At what biaxial strain in the (001) plane does the band gap of CsAgO (I4/mmm) come to 1.501 eV, within 0.010 eV? To answer this, we carried out PBE calculations with CP2K 2026.2. The setting can take only the values -2, -1, 0, +1 and +2 %, and no other values were available for the calculations.

A first run at 0 % gives 1.443 eV. The result is too low, but with only one point the direction of change is unknown. A second run at -2 % gives 1.557 eV. A straight line through the last two runs reaches the target at about -1.0 %. The nearest available setting is -1 %, which gives 1.498 eV. This is within the tolerance, so the search is complete.